Selecting among crystals that contain zinc a crystal with a prescribed formation energy

Among 9 crystals that contain zinc, one is sought whose formation energy equals -1.57 eV/atom within 0.05 eV/atom. The candidates are calculated one after the other with PBE in Quantum ESPRESSO 7.5.

The mean nearest-neighbour distance of each candidate is known from earlier calculations and is listed below.

```
candidate	structure	mean nearest-neighbour distance (Å)
K2Zn3P2Cl2	Ima2	2.5176
Zn4CdO5	Cm	2.0177
ZnHgTeS	R3m	2.5694
ZnBeO2	I-42d	1.7543
LiZn2Ir	Heusler	2.6126
Zr3ZnN	Cmcm	2.3760
MgZnCd2O4	Pm	2.0460
ZnGeAsP	R3m	2.4096
ZnCd3O4	Pm-3m	2.3456
```

The choice is guided by earlier results for crystals that contain zinc: where the mean nearest-neighbour distance is larger, the formation energy is mostly higher as well.

For ZnCd3O4, the first candidate, the calculation gives -1.00 eV/atom. As the value exceeds the target, the next candidate should have a smaller mean nearest-neighbour distance. This is Zn4CdO5, at 2.0177 Å, which gives -1.31 eV/atom. To lower the result, the search moves to a smaller mean nearest-neighbour distance: ZnBeO2, with 1.7543 Å, gives -2.03 eV/atom. The search therefore ends without a match. On the evidence of the results so far and the rule that guided the search, the wanted crystal should have a mean nearest-neighbour distance between 1.7543 Å and 2.0177 Å, yet none of the untried candidates falls within that interval. The closest value obtained was that of Zn4CdO5, at -1.31 eV/atom.